We want to find the thickness of a film with (11-20) faces at which LiAlO2 (R-3m) has a mean nearest-neighbour distance of 1.8532 Å, to within 0.0020 Å, using PBE calculations in VASP 6.6.1. Calculations are available only at the following settings: 5.6, 7, 8.4 and 9.8 Å.

Starting at 9.8 Å, the result is 1.9004 Å. Starting at the limit of the range, the first run gave too high a value. The remaining settings all lie on one side of it. Of these, 7 Å comes next. Its run gives 1.8786 Å. Continuing in the same direction to 5.6 Å gives 1.8531 Å, as the previous step had not gone far enough. With that, the target is met within the tolerance, and the search ends.